This section searches 9 phosphorus-doped crystals for one with a substitution energy of 1.810 eV within 0.060 eV. Each candidate's substitution energy is calculated in turn with PBEsol, using the unnamed code. Earlier calculations give the following values of change in volume per atom for the candidates.

| candidate | crystal structure | defect | change in volume (%) |
|---|---|---|---|
| Zr2W2C3 | R3m | P-doped, cell of 28 atoms | 3.3 |
| Si3Ge3Sn2 | Cm | P-doped, cell of 32 atoms | -0.4 |
| NbB | Cmcm | P-doped, cell of 28 atoms | 1.8 |
| Nb3S4 | P6_3/m | P-doped, cell of 28 atoms | 0.3 |
| Si3Ge | P3m1 | P-doped, cell of 64 atoms | -0.3 |
| BaZnPdSb2 | P4/nmm | P-doped, cell of 30 atoms | -1.7 |
| SiGe4 | I-4m2 | P-doped, cell of 30 atoms | 0.2 |
| Zn4SiSnO8 | F-43m | P-doped, cell of 56 atoms | 2.5 |
| Mg2Hg2TeSe3 | R3m | P-doped, cell of 32 atoms | -1.0 |

Earlier results for phosphorus-doped crystals show that those with a larger change in volume per atom mostly have a higher substitution energy, and this guides the choice of candidates. The search starts with P-doped Zn4SiSnO8, which gives 5.344 eV. With the value above the target, a candidate with a smaller change in volume per atom is needed, and P-doped BaZnPdSb2 (-1.7 %) gives 0.220 eV. Drawing a straight line through the two latest results gives a change in volume per atom of about -0.4 %. P-doped Si3Ge3Sn2, with -0.4 %, is the nearest of those remaining and gives 0.303 eV. This is too low, so a crystal with a larger change in volume per atom comes next: P-doped NbB, whose change in volume per atom is 1.8 %. It gives 0.543 eV. On the basis of the search rule and the values obtained, the required change in volume per atom lies between 1.8 % and 2.5 %. None of the candidates not yet calculated has a change in volume per atom in this interval, and the search therefore stops here. The nearest value obtained was 0.543 eV, for P-doped NbB.